At which biaxial strain in the (001) plane does the maximum zone-centre phonon frequency without LO shift of SrNi2As2 (I4/mmm) reach 224 cm⁻¹, within 1 cm⁻¹? We answer this with PBE calculations in VASP 6.6.1. Runs can be performed at 0, +1, +2 and +3 %, but not at any intermediate setting.

We start at +3 %, which gives 207 cm⁻¹. Starting from an extreme setting, the first result came out too low. This leaves the settings on one side only, and the next run, with +2 %, yields 212 cm⁻¹. Fitting a straight line to the last two runs gives about -0.4 %. Running at 0 %, the nearest setting, yields 224 cm⁻¹. This lies within the tolerance, which completes the search.